The question here is which of 9 crystals that contain tantalum has a formation energy of -1.23 eV/atom, within 0.05 eV/atom. We calculate the formation energy for one candidate at a time, using PBEsol in Quantum ESPRESSO.

Earlier calculations provide the mean nearest-neighbour distance of every candidate, as summarized in the following table.

```
candidate   structure  mean nearest-neighbour distance (Å)
TaW2Mo           Cmm2                                 2.71
Ta2Rh          I4/mcm                                 2.65
Ta2NbV3N6        P31m                                 1.89
Ti2TaC3         P-3m1                                 2.17
TaCu        CsCl type                                 2.67
ZrTa2N3         P-6m2                                 2.22
RbLiTa2O6      P4/mmm                                 2.15
Zr2Ta3NbN3         Cm                                 2.16
Ta5VN6            P-6                                 2.06
```

In crystals that contain tantalum, as earlier results show, the formation energy is mostly higher when the mean nearest-neighbour distance is larger. This served as our guide in the search. The search begins with Ti2TaC3. Its formation energy is -0.90 eV/atom. The result is above the target. We therefore pick Ta5VN6, whose mean nearest-neighbour distance is smaller at 2.06 Å, and obtain -1.33 eV/atom. The next candidate is chosen with a straight line through the last two results, which meets the target at a mean nearest-neighbour distance of about 2.09 Å. This is closest to RbLiTa2O6 (2.15 Å), which gives -2.65 eV/atom. With RbLiTa2O6 the value went the wrong way, contrary to the rule of thumb. This shows that the mean nearest-neighbour distance alone does not decide the result, and the search goes on. To bring the value up, we take Zr2Ta3NbN3, which has a larger mean nearest-neighbour distance (2.16 Å). This gives -1.21 eV/atom. This is the crystal we were looking for, so the search ends here.